The search covers 8 films that contain antimony, looking for an ionisation energy of 4.56 eV within 0.02 eV, and each candidate is calculated individually with revPBE in SIESTA 5.4.2. Before these calculations, all structures had been relaxed with PBE.

Earlier calculations already give the band gap for every candidate, as listed here:

| candidate | crystal structure | film | band gap (eV) |
|---|---|---|---|
| Ga5Sb4As(100) | I-4m2 | 8.7 Å | 0.6 |
| BaCd2BiSb(11-20) | P3m1 | 4.9 Å | 1.3 |
| Ga2SbAs(11-20) | R3m | 8.5 Å | 0.9 |
| AlGa2Sb2As(11-20) | P3m1 | 4.3 Å | 1.5 |
| AlGaIn2Sb4(11-20) | R3m | 9.1 Å | 0.9 |
| Al4SbAsP2(11-20) | R3m | 4.1 Å | 2.0 |
| Ga3Sb2As(11-20) | P3m1 | 4.3 Å | 1.3 |
| Al4InSb5(11-20) | R3m | 4.5 Å | 1.5 |

The choice of candidates is guided by earlier results for films that contain antimony, in which a larger band gap has mostly gone together with a higher ionisation energy.

The search begins with Ga5Sb4As(100), for which the ionisation energy is 4.38 eV. As the result lies below the target, the search continues with Ga2SbAs(11-20), where the band gap is larger at 0.9 eV, and obtains 4.55 eV. This is the one we were after, which ends the search after two runs.